### Matching a wanted density of states near the Fermi level among crystals of space group P-3m1

To find which of 15 crystals of space group P-3m1 reaches a density of states near the Fermi level of 1.43 states/eV per atom, to within 0.03 states/eV per atom, the candidates go through vdW-DF-cx calculations in SIESTA one at a time. The atomic positions and cell shapes were taken from PBEsol relaxations done beforehand.

The following table lists the known mean atomic mass of each candidate.

| candidate | mean atomic mass (u) |
|---|---|
| ZrTa2C3 | 82 |
| Zr2HfN3 | 67 |
| Hf5MoC4 | 104 |
| Hf2TiCN2 | 74 |
| CoIr | 126 |
| RhIr | 148 |
| TiNb2CN2 | 46 |
| HfTi2N3 | 53 |
| Al3Pt2 | 94 |
| HfW2N3 | 98 |
| Al3Cu2 | 42 |
| Al3Ni2 | 40 |
| TiTa2CN2 | 75 |
| CuIr | 128 |
| HfV2N3 | 54 |

Among crystals of space group P-3m1, a higher mean atomic mass has mostly gone with a higher density of states near the Fermi level in earlier results, and the search uses this to pick candidates.

1. First up is Al3Ni2, which gives 0.26 states/eV per atom.
2. Since the result is too low, the search turns to RhIr, whose mean atomic mass is higher at 148 u. Its result is 1.43 states/eV per atom.

This crystal meets the target, and the search stops here.